## Screening of crystals of three elements for a target effective electron mass

The question addressed is which of 12 crystals of three elements has an effective electron mass of 0.22 mₑ, within 0.03 mₑ. The effective electron mass is calculated one candidate at a time with HSE06 in VASP. The structures used here had been relaxed beforehand with PBEsol. Below, the candidates are listed together with their minimum direct gap, known from earlier calculations.

| candidate | structure | minimum direct gap (eV) |
|---|---|---|
| LiHS | Pmc2_1 | 4.68 |
| ScBN2 | P3m1 | 3.18 |
| Hg6TeS5 | P31m | 0.31 |
| Al2AsP | Pmn2_1 | 2.33 |
| ZnCd3S4 | P-43m | 2.42 |
| PbTiO3 | Amm2 | 3.48 |
| TiCdN2 | I-42d | 3.69 |
| CaTiO3 | Amm2 | 4.48 |
| AgHS | Pmc2_1 | 2.40 |
| NaHS | Pmc2_1 | 4.29 |
| InBN2 | P3m1 | 1.90 |
| Al3AsP2 | P3m1 | 3.25 |

Earlier results for crystals of three elements show that those with a larger minimum direct gap mostly have a larger effective electron mass. This trend is used to guide the choice of candidates.

A first calculation was made for PbTiO3, giving 0.81 mₑ. Since the result was too high, Hg6TeS5 was chosen next for its smaller minimum direct gap of 0.31 eV. A value of 0.03 mₑ was obtained. Since the result was too low, InBN2 was chosen next for its larger minimum direct gap of 1.90 eV. A value of 0.24 mₑ was obtained. The result matches the target, 0.22 mₑ, and this crystal is accepted. The search is completed after three runs.